I am searching 9 crystals that contain germanium for a mean nearest-neighbour distance of 2.374 Å, within 0.020 Å, calculating one candidate at a time with PET-OMat-S in UPET. For each candidate I already have the mean atomic mass:

```
candidate	mean atomic mass (u)
Ti4GeSn2C (Pm)	64.19
Si3Ge3PbC (Pmm2)	65.17
HfTaSiGe (P2_1/m)	115.04
PtGe (CsCl type)	133.86
TiGeC2 (P6_3mc)	36.13
TiCo6Ge6 (P6/mmm)	64.40
GeSnC2 (P6_3mc)	53.84
Si3Ge2C (Pm)	40.25
SiGe3O8 (Pmmm)	31.16
```

I go by a trend among crystals that contain germanium: a higher mean atomic mass usually comes with a larger mean nearest-neighbour distance. The first candidate is Si3Ge2C, and its mean nearest-neighbour distance comes out as 2.133 Å. To bring the value up I chose Si3Ge3PbC, whose mean atomic mass of 65.17 u is higher. Its result is 2.203 Å. Linear estimate: mean atomic mass about 126.05 u. Nearest remaining: PtGe, 133.86 u. Result: 2.767 Å. The result is above the target, so I picked HfTaSiGe, with a lower mean atomic mass of 115.04 u. Result: 2.598 Å. The search turns up nothing further. What I have so far, together with the rule behind the search, places the wanted mean atomic mass between 65.17 u and 115.04 u. I have no untried candidate in that range. My closest result remains 2.203 Å, for Si3Ge3PbC.